Tuning the band gap of AlIn3O6 (R3): a search over share of In replaced by Ga

The aim is to find the share of In replaced by Ga at which the band gap of AlIn3O6 (R3) reaches 2.19 eV, to within 0.08 eV. This is determined from calculations with PBEsol in the unnamed plane-wave code. Calculations are available only at 0, 33.3, 66.7 and 100 %.

At 66.7 %, the first calculation gives 2.64 eV.

This is too high, and a single run does not show which way to move, so a second run is made at 0 %. It gives 1.74 eV.

The last two runs, joined by a straight line, reach the target at approximately 33 %. The next run is therefore at 33.3 %, which gives 2.15 eV.

This meets the target within the tolerance, so the search is complete after three runs.